The mean nearest-neighbour distance of crystals that contain silver and a search for a target value

This search covers 11 crystals that contain silver. The target mean nearest-neighbour distance is 1.8305 Å, with a tolerance of 0.0100 Å. One candidate at a time is calculated with r2SCAN, using VASP. The following table gives one known value per candidate, the mean atomic mass.

| candidate | structure | mean atomic mass (u) |
|---|---|---|
| Ag4Hg4Pd | I4/mmm | 148.92 |
| InAg | P3m1 | 111.34 |
| Cu3Ag3Sn2 | R3m | 93.96 |
| Ni2AgGe | Heusler | 74.47 |
| AgSn2 | fluorite | 115.10 |
| In2NiAg | P3m1 | 99.05 |
| In2CuAgAu | P3m1 | 119.61 |
| In3AgSb2Te2 | P-4m2 | 118.88 |
| Na3Ag5Se4 | P-43m | 77.02 |
| InAgS2 | R-3m | 71.70 |
| AgPO3 | R-3 | 37.37 |

We use a rule from earlier results for crystals that contain silver. In these crystals, the mean nearest-neighbour distance mostly rises with the mean atomic mass. So a higher mean atomic mass points to a larger mean nearest-neighbour distance.

1. First, Cu3Ag3Sn2 is calculated. Its mean nearest-neighbour distance is 2.7241 Å.
2. The value is too high. We therefore choose a crystal with a lower mean atomic mass. That crystal is InAgS2, with 71.70 u. It gives 2.6818 Å.
3. The result is too high. The search moves to a lower mean atomic mass. The next candidate is AgPO3, at 37.37 u. It yields 1.8335 Å.

This crystal meets the target within the tolerance. No further candidates are needed.